**Searching among films with (11-20) faces that contain sulfur for a crystal with a chosen ionisation energy**

The question here is which of 8 films with (11-20) faces that contain sulfur has an ionisation energy of 5.96 eV, within 0.05 eV. The ionisation energy is calculated for one candidate at a time with PBE in CP2K. Structural relaxation was carried out earlier with LDA, and the relaxed structures served as input for these calculations. Each candidate's band gap has been calculated before, and the table below summarizes these results.

```
candidate           crystal structure    film  band gap (eV)
MgSnTeS(11-20)                    R3m  10.1 Å           0.59
CdHgTeS(11-20)                   P3m1   8.7 Å           1.16
Zn3Cd2Se2S3(11-20)                R3m   3.9 Å           2.50
MgSnSeS(11-20)                    R3m   5.9 Å           1.71
Mg2SeS(11-20)                     R3m   6.1 Å           2.83
Zn5Se2S3(11-20)                   R3m   7.6 Å           2.47
ZnS(11-20)                        R3m   7.5 Å           2.81
Cd5Te4S(11-20)                    R3m   6.7 Å           1.67
```

Earlier results for films with (11-20) faces that contain sulfur indicate that a larger band gap mostly goes with a higher ionisation energy, and the workflow uses this to choose among the candidates.

Beginning with ZnS(11-20), the workflow obtains an ionisation energy of 6.10 eV. With the last result too high, Zn3Cd2Se2S3(11-20) is chosen next for its smaller band gap of 2.50 eV. Its calculation gives 5.93 eV. This crystal satisfies the target within the tolerance, which ends the search after two runs.